Target: a lattice parameter c of 5.228 Å ± 0.006 Å for YTaO4 (P-4m2). Setting varied: pressure. Method: LDA, run in VASP 6.6.1. Only the settings 0, 2.5, 5, 7.5 and 10 GPa are available for runs.

At 7.5 GPa the first run gives 5.189 Å.

So far the value is too low, and pressure usually shortens the lattice parameters. Hence the next run uses 2.5 GPa. Result: 5.243 Å.

A straight line through the last two runs reaches the target at about 3.9 GPa. The nearest available setting is 5 GPa, which gives 5.215 Å.

The search ends without a match. Between 2.5 GPa and 5 GPa the result passes through 5.228 Å, but neither run falls within the tolerance. 5 GPa comes closest with 5.215 Å, and a straight line between the two results suggests about 3.8 GPa.